We had 9 crystals that contain boron and wanted one with a band gap of 0.64 eV, give or take 0.10 eV. Each candidate took its own r2SCAN+rVV10 calculation in VASP 6.6.1, one after the other. All the crystal structures had been relaxed beforehand with rev-vdW-DF2, and those were the structures the calculations used. We already had the mean atomic mass for each candidate, as the table below shows.

| candidate | structure | mean atomic mass (u) |
|---|---|---|
| BSbN2 | Pmma | 40 |
| B2SbN3 | P-3m1 | 31 |
| InBAsN | P3m1 | 54 |
| AlBN2 | C2/m | 16 |
| InBN2 | P-3m1 | 38 |
| B6PN5 | P-62m | 14 |
| B2SeC | R3m | 28 |
| GaBSbN3 | P3m1 | 41 |
| AlB5N6 | Amm2 | 14 |

Earlier results for crystals that contain boron showed that those with a higher mean atomic mass mostly had a smaller band gap. We used that to guide the choice.

First up was InBAsN. Its band gap was 0.00 eV.

To bring the value up, the next pick had a lower mean atomic mass. It was GaBSbN3, whose mean atomic mass was 41 u, and the result was 0.00 eV.

Since the result was below the target, we moved to a lower mean atomic mass and took InBN2 (38 u), which gave 0.00 eV.

With the result below the target, we chose B2SbN3, which had a lower mean atomic mass at 31 u, and got 0.58 eV.

So this crystal was the one, and the search ended.